**Finding the pressure that gives Ni2AsBr (P-6m2) the wanted density**

Using PBEsol in the unnamed plane-wave code, I search for the pressure at which the density of Ni2AsBr (P-6m2) equals 8.003 g/cm³, within 0.050 g/cm³. I can only run the calculation at the following settings: 0, 5, 10 and 15 GPa.

A run at 5 GPa comes first, and it yields 7.554 g/cm³. My result is too low at this point. Since pressure raises the density, the next setting should be 10 GPa. It gives 7.872 g/cm³. The last step went the right way but not far enough, so I go further, to 15 GPa. It gives 8.142 g/cm³. I have to stop here without a setting that works. The target, 8.003 g/cm³, falls between the results for 10 GPa and 15 GPa, and these are adjacent settings. The nearer result belongs to 10 GPa (7.872 g/cm³). Linear interpolation gives about 12.4 GPa for the target.

The following table gives all of these runs in the order in which I made them.

| pressure (GPa) | density (g/cm³) |
|---|---|
| 5 | 7.554 |
| 10 | 7.872 |
| 15 | 8.142 |